For NaAuBr2 (R-3m), the pressure giving a volume per atom of 23.99 Å³, to within 0.07 Å³, was sought through a series of calculations with WC in SIESTA. The runs were restricted to the following settings: 0, 0.5, 1 and 2 GPa.

At 0 GPa, the starting point, the result was 24.66 Å³. The result up to this point was too high. Because pressure lowers the volume per atom, the setting was changed to 0.5 GPa. This gave 24.30 Å³. A straight line through the last two runs reached the target at about 0.93 GPa. The nearest available setting, 1 GPa, gave 23.96 Å³. This was within the tolerance, and the search ended.

Each of the runs described above appears in the table below, in the order in which it was made.

```
pressure (GPa)  volume per atom (Å³)
0                              24.66
0.5                            24.30
1                              23.96
```